**Uniaxial stress of Ti4TaAlGa4 (C2/m) as a function of strain along [001] under uniaxial stress**

This entry tracks a search over strain along [001] under uniaxial stress for Ti4TaAlGa4 (C2/m). The target is a uniaxial stress of 3.07 GPa within 0.30 GPa, and each run uses PBE in GPAW. Of all possible settings, only -2, -1, +1 and +2 % can be used in a run.

Starting point −2 % yields −3.12 GPa.

Result too low at this point. It is known that more stretching needs more tensile stress. Following that, −1 % was tried and gave −1.57 GPa.

Fitting a straight line to the last pair of runs points to about +2.0 %. At +2 %, the nearest setting on offer, the result is 2.89 GPa.

Close enough to 3.07 GPa. Done after three runs.

Every run mentioned above appears in the table below, in run order.

```
strain (%),uniaxial stress (GPa)
-2,-3.12
-1,-1.57
2,2.89
```